## Which biaxial strain in the (0001) plane gives Al2O3 (R-3c) the wanted lattice thermal conductivity at 300 K

To find the biaxial strain in the (0001) plane at which the lattice thermal conductivity at 300 K of Al2O3 (R-3c) is 28.0 W/(m K), within 0.8 W/(m K), I ran a series of calculations with PET-OMat-S+D3(BJ) in UPET. I should add that I can only run the calculations at -2, -1, 0, +1 and +2 % and at nothing in between.

To begin with I tried +2 %, which gave 25.7 W/(m K). Since the starting run sat at the extreme end of the range and its result was already too low, the search could only move the other way. I tried 0 % next and got 34.4 W/(m K).

Because the target falls between the values at 0 % and +2 %, the obvious next setting was +1 %, which gave 29.9 W/(m K). No setting reached the target in the end. +1 % and +2 % are neighbours among the available settings, and 28.0 W/(m K) lies between their results, yet neither result falls within the tolerance. The closer of the two is +1 %, with 29.9 W/(m K), and a straight line between them reaches the target at about +1.5 %.